For SiO2 (rutile), a volume per atom of 11.3 Å³ is targeted, with a tolerance of 0.2 Å³. The share of Si replaced by Hf is varied, and each setting is calculated with PET-OMAD-S in UPET. Each calculation must use one of the settings 0, 25, 50, 75 and 100 %. Settings outside this list are not available.

At 50 %, the result is 10.1 Å³.
The value falls short of the target. A second setting, 100 %, is tried to see how the result responds. It gives 12.4 Å³.
A straight line through the last two runs reaches the target at about 76 %. The nearest available setting is 75 %, which gives 11.2 Å³.
This value is within the tolerance. The search ends after three runs.